This entry finds the pressure at which the density of K2NbSbO6 (P4/mmm) reaches 5.55 g/cm³, within 0.02 g/cm³. Calculations with PBEsol in VASP supply each value. Runs are possible at 0, 5, 10, 15 and 20 GPa only.

The first run, at 15 GPa, gives 5.50 g/cm³.

So far the result is too low, and pressure raises the density. The next run therefore uses 20 GPa and yields 5.61 g/cm³.

The search ends without a match. The results for 15 GPa and 20 GPa, two adjacent settings, enclose 5.55 g/cm³ but both miss the tolerance. Of the two, 15 GPa comes closest with 5.50 g/cm³. Interpolating linearly between them gives an estimate of about 17.3 GPa.